At what share of Se replaced by S does the mean nearest-neighbour distance of Ge2Sn2TeSe3 (Pm) come to 2.666 Å, within a tolerance of 0.010 Å? Calculations with rev-vdW-DF2 in Quantum ESPRESSO are used to find out. Calculations for this entry are available only at 0, 33.3, 66.7 and 100 %.

The first run, at 33.3 %, gives 2.637 Å. That falls short of the target, but one run alone does not reveal the direction to take. A second run at 100 % yields 2.584 Å. This went the wrong way. At 0 %, on the other side, the result is 2.687 Å. No available setting reaches the target of 2.666 Å within the tolerance. It falls between the results of the neighbours 0 % and 33.3 %, of which 0 %, with 2.687 Å, is the closer. Joining the two results with a straight line puts the target at approximately 14 %.